Task: find the strain along [010] under uniaxial stress at which the minimum direct gap of Si2CN4 (P2_1/m) reaches 3.774 eV within 0.020 eV, using HSE06@PBE calculations in GPAW 26.7.0. Structures: relaxed with PBEsol before these calculations. Only the settings -1, 0, +1 and +2 % are available for runs.

The first run, at 0 %, gives 3.960 eV. Too high, and one run shows no direction, so a second run follows at +2 %: 3.616 eV. A straight line through the last two runs reaches the target near +1.1 %. The nearest available setting, +1 %, gives 3.776 eV. The result is close enough to 3.774 eV, so the search is complete after three runs.